The task is to find which of 11 crystals that contain tungsten has a longitudinal speed of sound of 4.861 km/s, within 0.100 km/s. We calculate the longitudinal speed of sound one candidate at a time with PET-OMAD-S in UPET 0.3.1.

For each candidate, the volume per atom is known from earlier calculations and appears in the following table.

| candidate | structure | volume per atom (Å³) |
|---|---|---|
| WMoSi2Ge2 | Cmmm | 14.10 |
| AgPtW2 | Pmm2 | 15.42 |
| BaW2O6 | P-31m | 15.17 |
| MgZn3W4N8 | C2/m | 9.76 |
| WMoO6 | P6/mmm | 14.99 |
| VW3 | Cmmm | 15.07 |
| Ti2WN3 | I4/mmm | 9.52 |
| W2MoSn6 | C222 | 19.10 |
| VWN2 | Imm2 | 9.27 |
| NbW2C3 | Immm | 10.52 |
| TaNb2W3C5 | Cm | 11.22 |

Within crystals that contain tungsten, a larger volume per atom mostly means a lower longitudinal speed of sound, as earlier results show. This trend steers the selection. Starting with VWN2, we obtain 7.187 km/s. The result exceeds the target. We move to a larger volume per atom and take AgPtW2 (15.42 Å³), which yields 4.647 km/s. A straight line through the last two results puts the target at a volume per atom of about 14.90 Å³. The closest remaining candidate is WMoO6, at 14.99 Å³, and it gives 7.751 km/s. Above target. Next comes BaW2O6, with a larger volume per atom (15.17 Å³), and the result is 3.900 km/s. To raise the value, we pick a crystal with a smaller volume per atom, VW3 at 15.07 Å³. It gives 4.927 km/s. The result lies within the tolerance, so this is the crystal we look for, found after five runs.